Using PySCF with B3PW91, we looked for the shear strain between [001] and [110] at which CaSe (rock salt) attains a minimum direct gap of 4.461 eV, accepting results within 0.007 eV. Before the calculations reported here, each structure was relaxed with PBEsol. Runs are available at 0, +1.12, +2.25 and +3.38 % and at no other settings.

Our first calculation was done at 0 %. It yields 4.481 eV. Because the first run was already at a limit of the range and came out too high, the remaining choices all fall on one side. +2.25 % was next in line and produced 4.406 eV. Following a straight line through the two most recent runs, we expect the target around +0.6 %. At +1.12 %, the nearest available setting, we obtain 4.445 eV. The search ends without a match. Settings 0 % and +1.12 % are neighbours, and their results bracket the target of 4.461 eV without either falling within the tolerance. The closest is +1.12 %, with 4.445 eV. Interpolating linearly between them puts the target at roughly +0.6 %.